Identifying a crystal with a specified effective electron mass among crystals of space group P6_3mc

Among 9 crystals of space group P6_3mc, we searched for one with an effective electron mass of 0.296 mₑ to within 0.010 mₑ. Each candidate was calculated in turn with r2SCAN+D3(BJ) as implemented in VASP 6.6.1.

Earlier calculations provide the minimum direct gap for every candidate. These values are given in the following table.

| candidate | minimum direct gap (eV) |
|---|---|
| In2TeSe | 0.582 |
| SnS2 | 1.882 |
| SnO2 | 2.416 |
| GaInS2 | 1.501 |
| CdI2 | 2.794 |
| Ga2SeS | 1.786 |
| SnSe2 | 1.030 |
| BiTeI | 1.540 |
| NbBiC2 | 1.381 |

For crystals of space group P6_3mc, earlier results indicate that the effective electron mass is mostly larger where the minimum direct gap is larger. The choice of candidates follows this trend.

BiTeI was calculated first and gave an effective electron mass of 0.362 mₑ.

To lower the result, the next candidate needed a smaller minimum direct gap. SnSe2, with 1.030 eV, gave 0.295 mₑ.

It is therefore the crystal that was looked for. The search required two runs.